# Finding the strain along [110] under uniaxial stress at which Zr3HfO8 (I-42m) attains a target uniaxial stress

This section determines the strain along [110] under uniaxial stress at which Zr3HfO8 (I-42m) has a uniaxial stress of -2.36 GPa, to within 0.50 GPa, using PET-MAD-S 1.6 calculations in UPET. Only a fixed set of settings could be run, namely -2, -1, +1 and +2 %.

The starting point was +2 %, where the value came out as 4.96 GPa. It is known that more stretching needs more tensile stress. Because the current value was too high, this pointed to -1 % as the next setting, and the run there gave -2.48 GPa. This is within the tolerance, so the search ended there after two runs. Between the runs, the value of -2.36 GPa would be met exactly at roughly -0.95 %.